For Nb3Rh (Pm-3n), the biaxial strain in the (001) plane is varied until the strain normal to the plane equals 1.2 % within 0.1 %. Each run is a PET-OMAD-S calculation in UPET 0.3.1. Only the settings -1.6, -0.8, +0.8 and +1.6 % can be run.

The first run, at -0.8 %, gives 0.6 %. The current value is too low. Since a crystal that is stretched in a plane usually gets thinner across it, the next run uses -1.6 %. It gives 1.2 %. The result meets the target of 1.2 % within tolerance. The search ends after two runs.